**Finding the strain along [110] under uniaxial stress that gives LaOF (P4/nmm) a chosen volume per atom**

We look for the strain along [110] under uniaxial stress that brings the volume per atom of LaOF (P4/nmm) to 15.96 Å³, with a tolerance of 0.02 Å³, using PBE+D3 calculations in SIESTA. The set of available settings is limited to -3.6, -2.4, -1.2 and 0 %.

The first run, at 0 %, gives 16.25 Å³. Our value is too high. It is known that stretching a crystal usually gives it more volume, so the search continues with -2.4 %. This gives 16.05 Å³. From a straight line through the two most recent points, the target lies near -3.5 %. At -3.6 %, the nearest available setting, the result is 15.95 Å³. This is within the tolerance, so the search stops here.

For reference, all of the runs are collected in the following table in the order they were made.

| strain (%) | volume per atom (Å³) |
|---|---|
| 0 | 16.25 |
| -2.4 | 16.05 |
| -3.6 | 15.95 |